Locating a target band gap for TiGeO3 (R-3) by scanning the biaxial strain in the (0001) plane

We determine the biaxial strain in the (0001) plane at which the band gap of TiGeO3 (R-3) reaches 1.26 eV within 0.01 eV, using MS2 calculations in VASP. Before the present calculations, each structure was relaxed with rev-vdW-DF2. The accessible settings are limited to -3, -2, -1 and 0 %.

The first run, at -2 %, gives 1.31 eV. Above target after one run, the search continues at 0 %, with a result of 1.43 eV. Following a straight line through the latest pair of runs points to roughly -2.8 %. The calculation at -3 % returns 1.26 eV. Agreement with the target of 1.26 eV is within the tolerance, which concludes the search after three runs.